At which share of Ga replaced by In does the density of Ga2O3 (R-3c) reach 7.09 g/cm³, within 0.04 g/cm³? Calculations with MACE-MPA-0+D3(BJ) in MACE are used to find it. Runs are possible at 0, 25, 50, 75 and 100 % only.

The search begins at 0 %, which gives 6.36 g/cm³. Because the first run sat at the edge of the range and its value was too low, the search can only move in one direction. 50 % is next and yields 6.89 g/cm³.

The last two results, joined by a straight line, reach the target at about 69 %. At 75 %, the nearest available setting, the result is 6.99 g/cm³. A straight line through the last two runs reaches the target at about 100 %. The nearest available setting is 100 %, which gives 7.09 g/cm³. This matches the target within tolerance. Four runs in total.

All runs described above are listed below in the order in which they were made.

```
share replaced (%)  density (g/cm³)
0                              6.36
50                             6.89
75                             6.99
100                            7.09
```